To find a minimum direct gap of 3.8 eV, within 0.1 eV, among 13 crystals of three elements, I ran LDA calculations in Quantum ESPRESSO for one candidate after another. These values refer to structures relaxed beforehand with r2SCAN. The candidates and their known mean atomic masses are as follows.

| candidate | structure | mean atomic mass (u) |
|---|---|---|
| CsTlF3 | Fm-3m | 78.86 |
| SnSiO4 | Cmmm | 35.13 |
| YNbO4 | Cmmm | 40.97 |
| Al5GaSb6 | P-4m2 | 77.93 |
| MgWN2 | P6_3/mmc | 59.04 |
| Zn4Se3S | P3m1 | 66.31 |
| Zr2TiO6 | P-3m1 | 36.26 |
| Rb2Pd3Se4 | Fddd | 89.56 |
| TiSnO3 | Amm2 | 42.91 |
| NbAlO4 | C2/m | 30.65 |
| Al3InN4 | Cm | 31.47 |
| ZrSnO3 | P4mm | 51.59 |
| TaAlO4 | P2/c | 45.32 |

Among crystals of three elements, a higher mean atomic mass has generally gone together with a smaller minimum direct gap in earlier results. The selection here is guided accordingly. The calculation for Zr2TiO6, the first candidate, gives 2.0 eV. Too low, so NbAlO4 was next, as its mean atomic mass of 30.65 u is lower. The result was 3.8 eV. With this result, the crystal sought has been found, after two runs.